The task was to find the pressure at which the longitudinal speed of sound of Cs2AgBiBr6 (Fm-3m) reached 2.8 km/s, within 0.1 km/s. This was answered with calculations using PBEsol in VASP. Runs could be carried out only at 0, 1, 2 and 4 GPa.

The first run, at 4 GPa, gave 3.4 km/s. The opening run sat at one end of the range of settings, and its result was too high. That left settings on one side only, and the run at 1 GPa that followed gave 3.0 km/s. The last two runs, joined by a straight line, pointed to about −0.5 GPa. The next run was therefore made at 0 GPa, the nearest available setting, and gave 2.8 km/s. The value fell within the tolerance around the target of 2.8 km/s, which ended the search.

The table below lists all runs described above, in the order in which they were made.

```
pressure (GPa),longitudinal speed of sound (km/s)
4,3.4
1,3.0
0,2.8
```